For 11 germanium-doped crystals, a substitution energy of 1.9 eV is sought, within 0.2 eV. One candidate at a time is calculated, using PET-OMat-S+D3(BJ) in UPET.

Earlier work provides change in volume per atom for each candidate, as listed in the following table.

```json
[
  {"candidate": "Ga2S3", "crystal structure": "Cc", "defect": "Ge-doped, cell of 30 atoms", "change in volume (%)": -0.46},
  {"candidate": "Sb4Te3Se3", "crystal structure": "P-1", "defect": "Ge-doped, cell of 30 atoms", "change in volume (%)": -1.52},
  {"candidate": "AlGa2InO6", "crystal structure": "R3", "defect": "Ge-doped, cell of 40 atoms", "change in volume (%)": 0.68},
  {"candidate": "Al5As2P3", "crystal structure": "R3m", "defect": "Ge-doped, cell of 40 atoms", "change in volume (%)": 0.25},
  {"candidate": "In3AgP2Te2", "crystal structure": "P-4m2", "defect": "Ge-doped, cell of 32 atoms", "change in volume (%)": -0.81},
  {"candidate": "BiSbTe2Se", "crystal structure": "Cm", "defect": "Ge-doped, cell of 30 atoms", "change in volume (%)": -2.10},
  {"candidate": "Ga4Te2SeS", "crystal structure": "P3m1", "defect": "Ge-doped, cell of 32 atoms", "change in volume (%)": 0.76},
  {"candidate": "ZnSi2SnO7", "crystal structure": "C2", "defect": "Ge-doped, cell of 33 atoms", "change in volume (%)": 1.37},
  {"candidate": "TaNO", "crystal structure": "P2_1/c", "defect": "Ge-doped, cell of 24 atoms", "change in volume (%)": 5.87},
  {"candidate": "Mg6BiSbAs2", "crystal structure": "Fmm2", "defect": "Ge-doped, cell of 50 atoms", "change in volume (%)": -0.90},
  {"candidate": "In5BP2N4", "crystal structure": "P3m1", "defect": "Ge-doped, cell of 36 atoms", "change in volume (%)": -1.32}
]
```

Earlier results are available for germanium-doped crystals. They show that those with a larger change in volume per atom mostly have a higher substitution energy, and the candidates are chosen accordingly.

First, Ge-doped AlGa2InO6 is calculated. The result is 4.2 eV. The value is too high. The next candidate, Ge-doped Sb4Te3Se3, has a smaller change in volume per atom (-1.52 %). For it, -0.1 eV is obtained. The last two results are joined by a straight line. It meets the target near a change in volume per atom of -0.50 %. So Ge-doped Ga2S3 is taken, at -0.46 %, and gives 1.5 eV. A linear estimate points to a change in volume per atom of about -0.20 %. Among the remaining crystals, Ge-doped Al5As2P3 is closest (0.25 %). For it, 1.8 eV is found. This is the crystal that was looked for, and the search ends.